### A worked example: screening crystals of four elements by maximum zone-centre phonon frequency without LO shift

Which of these 9 crystals of four elements has a maximum zone-centre phonon frequency without LO shift of 261.78 cm⁻¹, to within 9.00 cm⁻¹? To find out, we calculate the maximum zone-centre phonon frequency without LO shift for one candidate at a time, using PBEsol in the unnamed code. Here are the candidates together with their bulk moduli, taken from earlier calculations.

| candidate | structure | bulk modulus (GPa) |
|---|---|---|
| CoNi3Si3Ge | Pm | 185 |
| LiCdAuSn | F-43m | 73 |
| Mg2AlAuTe4 | I-42m | 45 |
| CsRbPb2Cl6 | Pmn2_1 | 17 |
| TiMnRhGe | F-43m | 228 |
| Al6Sb3As2P | P3m1 | 63 |
| BaIn2AuGe | I4mm | 58 |
| BaSr2Ti3O9 | P-3m1 | 184 |
| ZnCdHg4Te6 | Cm | 43 |

Let us use what is already known about crystals of four elements. For these crystals, earlier results show that a higher bulk modulus mostly comes with a higher maximum zone-centre phonon frequency without LO shift, and this helps us decide which candidate to try. To begin, we calculate BaSr2Ti3O9 and obtain a maximum zone-centre phonon frequency without LO shift of 795.58 cm⁻¹. To bring the value down, a crystal with a lower bulk modulus is needed. CsRbPb2Cl6, with a bulk modulus of 17 GPa, gives 220.38 cm⁻¹. The last two results define a straight line, and that line meets the target at a bulk modulus of about 29 GPa. Of the remaining candidates, ZnCdHg4Te6, with 43 GPa, is the best match. It gives 167.44 cm⁻¹. Here the rule of thumb fails: ZnCdHg4Te6 takes us away from the target. The bulk modulus is a useful guide, but not the only thing that counts. We go on to the next step. Since the value is too low, a crystal with a higher bulk modulus is chosen next. This is LiCdAuSn, with 73 GPa, and it gives 254.93 cm⁻¹. That is within the tolerance, which means we have found the crystal we wanted.